## Reaching a target band gap in Sc2Ge2Te5 (P-3m1) by adjusting the biaxial strain in the (11-20) plane

At what biaxial strain in the (11-20) plane does the band gap of Sc2Ge2Te5 (P-3m1) come to 1.123 eV, within 0.001 eV? Calculations with HSE06 in VASP answer this. For the geometry, we relied on structures that had already been relaxed with r2SCAN+rVV10. The available settings are limited to -1, -0.5, 0, +0.5 and +1 %.

Our first try is at 0 %, which gives 1.110 eV. Too low so far. To see which way the value moves, we make a second run at -0.5 %, which gives 1.065 eV. Since the value moved away from the target, we go the other way to +1 %, which gives 1.123 eV. That is within the tolerance, so the search ends here.